**Crystals that contain silicon: selection by formation energy**

The 11 crystals that contain silicon considered here are calculated one at a time with PBEsol in VASP, until one gives a formation energy of 0.23 eV/atom within 0.02 eV/atom.

The table below lists the volume per atom for each candidate, taken from earlier calculations.

```
candidate    structure  volume per atom (Å³)
CdAgAuSiSe4        I-4                  24.9
Co6Ni2Si3Ge         Pm                  10.6
SrPtSi3           I4mm                  18.2
CdSiO3             R32                  10.2
Zr3Si3P8           P-6                  18.7
TiVSiGe             Cm                  14.3
TiNbSi3Ge         C222                  14.5
Mn2GaCo4Si      P4/mmm                  10.9
SiSn              R-3m                  26.7
W3Si5Ge             Cm                  13.6
HfNi3PtSi         P3m1                  13.2
```

In earlier results for crystals that contain silicon, those with a larger volume per atom have mostly shown a higher formation energy. The search makes use of this.

Starting with CdAgAuSiSe4, one obtains -0.25 eV/atom.

The result falls short of the target. The next candidate is therefore SiSn, whose volume per atom is larger at 26.7 Å³, and it yields 0.22 eV/atom.

The crystal sought is SiSn: its value of 0.22 eV/atom meets the target of 0.23 eV/atom, reached after two runs.